Using Quantum ESPRESSO 7.5 with PBE, we searched for the biaxial strain in the (010) plane that brought the strain normal to the plane of Ta2WCN2 (Pm) to 0.521 %, within a tolerance of 0.100 %. Only the settings -2.4, -1.2, +1.2 and +2.4 % were available for the calculations.

The first run, at +1.2 %, gave −0.506 %.

The value obtained so far was too low. Since a crystal that is stretched in a plane usually gets thinner across it, the search moved to −2.4 %, which gave 1.205 %.

A linear estimate from the last two runs placed the target near −1.0 %. The run at −1.2 %, the closest available setting, yielded 0.559 %.

This met the target of 0.521 % within the tolerance, completing the search after three runs.